Among 11 crystals that contain boron, the workflow seeks one with a volume per atom within 0.3 Å³ of 12.1 Å³, calculating the volume per atom with SevenNet-0 in SevenNet 0.13.0 for one candidate at a time.

The following table gives the mean atomic mass of every candidate, known in advance.

| candidate | structure | mean atomic mass (u) |
|---|---|---|
| MoB2 | P6_3/mmc | 39 |
| GaIn2BN4 | Pm | 46 |
| Sc6Al3Ga2BN12 | P31m | 28 |
| TiNi2B | Heusler | 44 |
| NbGe2B | R3m | 62 |
| VCrB2 | C2/m | 31 |
| AlBAs2 | C2/m | 47 |
| CoB | Pnma | 35 |
| AlCu2BS4 | I-4 | 37 |
| MgTiB4 | Pmmm | 19 |
| VCrB2 | P-1 | 31 |

For crystals that contain boron, the volume per atom is mostly larger where the mean atomic mass is higher, according to earlier results. The next candidate is chosen on this basis.

Run 1: VCrB2 (C2/m), giving 8.7 Å³. The result lies below the target, so the search moves to a higher mean atomic mass. TiNi2B, at 44 u, gives 10.0 Å³. This is too low, so the next candidate has a higher mean atomic mass: AlBAs2, with 47 u. It gives 17.9 Å³. The linear estimate from the last two results is a mean atomic mass of about 45 u. The closest candidate left is GaIn2BN4, at 46 u, which gives 12.1 Å³. The crystal therefore meets the target 12.1 Å³, which completes the search.